The biaxial strain in the (10-10) plane at which the density of AlGa2Sb3 (P3m1) reaches 5.179 g/cm³, within 0.010 g/cm³, is sought by calculations with PBEsol in VASP. Calculations are available for -1, 0, +1 and +2 % only.

At +2 %, the first run yields 4.970 g/cm³.

So far the value is too low. +1 % is tried next, since stretching a crystal usually lowers its density. It gives 5.041 g/cm³.

A linear estimate from the last two runs places the target at about -0.9 %, so the nearest available setting, -1 %, is used. It gives 5.184 g/cm³.

This result lies within the tolerance, so no further runs are made.